## Locating a target substitution energy among lead-doped crystals

Which of the 12 lead-doped crystals reaches a substitution energy of 1.647 eV, within 0.200 eV? To answer this, PBE calculations in VASP are run for one candidate at a time.

Earlier calculations give the distance to the site's neighbours of each candidate, as listed below.

```json
[
  {"candidate": "ZrHfTi2N4", "crystal structure": "P2/m", "defect": "Pb-doped, cell of 32 atoms", "mean distance to neighbours (Å)": 2.4410},
  {"candidate": "SrTiO3", "crystal structure": "cubic perovskite", "defect": "Pb-doped, cell of 35 atoms", "mean distance to neighbours (Å)": 2.8110},
  {"candidate": "In2O3", "crystal structure": "R-3c", "defect": "Pb-doped, cell of 30 atoms", "mean distance to neighbours (Å)": 2.3365},
  {"candidate": "GeSb4Te4", "crystal structure": "P-3m1", "defect": "Pb-doped, cell of 36 atoms", "mean distance to neighbours (Å)": 3.2043},
  {"candidate": "GaInSeS", "crystal structure": "–", "defect": "Pb-doped, sheet, cell of 36 atoms", "mean distance to neighbours (Å)": 2.7544},
  {"candidate": "GaInP2", "crystal structure": "P-4m2", "defect": "Pb-doped, cell of 32 atoms", "mean distance to neighbours (Å)": 2.6963},
  {"candidate": "Al2GaInO6", "crystal structure": "R3", "defect": "Pb-doped, cell of 40 atoms", "mean distance to neighbours (Å)": 2.3374},
  {"candidate": "AlInSbP", "crystal structure": "P3m1", "defect": "Pb-doped, cell of 36 atoms", "mean distance to neighbours (Å)": 2.8503},
  {"candidate": "Y2Sc3In2N7", "crystal structure": "Imm2", "defect": "Pb-doped, cell of 28 atoms", "mean distance to neighbours (Å)": 2.4952},
  {"candidate": "GaInCu2O4", "crystal structure": "P-3m1", "defect": "Pb-doped, cell of 32 atoms", "mean distance to neighbours (Å)": 2.3408},
  {"candidate": "MnPtSb", "crystal structure": "half-Heusler", "defect": "Pb-doped, cell of 24 atoms", "mean distance to neighbours (Å)": 2.7762},
  {"candidate": "Ti2InFe4As", "crystal structure": "R-3m", "defect": "Pb-doped, cell of 32 atoms", "mean distance to neighbours (Å)": 2.7984}
]
```

Earlier results for lead-doped crystals show that those with a larger distance to the site's neighbours mostly have a lower substitution energy, and this guides the choice.

The first candidate is Pb-doped GaInCu2O4, with a substitution energy of 2.394 eV. Since the result is above the target, the next candidate has a larger distance to the site's neighbours. The choice is Pb-doped ZrHfTi2N4 (2.4410 Å), which gives 7.624 eV. Contrary to expectation, the value for Pb-doped ZrHfTi2N4 is further from the target, showing that the distance to the site's neighbours is not the only factor. The search continues from here. With the result too high, Pb-doped GeSb4Te4 is chosen for its larger distance to the site's neighbours of 3.2043 Å. It yields -0.701 eV. Since the result is below the target, the next candidate has a smaller distance to the site's neighbours. The choice is Pb-doped AlInSbP (2.8503 Å), which gives 1.129 eV. According to a straight line through the last two points, a distance to the site's neighbours of about 2.7501 Å should meet the target. The closest remaining choice, Pb-doped GaInSeS at 2.7544 Å, gives 1.434 eV. The last two results, joined by a straight line, point to a distance to the site's neighbours near 2.6874 Å. Next is Pb-doped GaInP2, whose distance to the site's neighbours of 2.6963 Å is closest, and it gives 1.614 eV. Its value matches the target of 1.647 eV within the tolerance, so the search ends here.